Goal: a maximum zone-centre phonon frequency without LO shift of 336.29 cm⁻¹ for SnS2 (single layer), within 1.00 cm⁻¹, set by biaxial strain in its plane. All runs are PBEsol calculations in VASP. The answer must come from runs at 0, +0.75, +1.5 and +3 %, since these are the only settings that can be computed.

Run 1 is at 0 %: 356.90 cm⁻¹. The first run already used a setting at the end of the range, and its value came out too high. That leaves only the settings on one side of it, so the next run uses +1.5 %. It gives 346.48 cm⁻¹. The last two runs, joined by a straight line, meet the target at roughly +2.97 %. The next run is at +3 %: 335.71 cm⁻¹. The result lies within the tolerance, and no further runs are needed.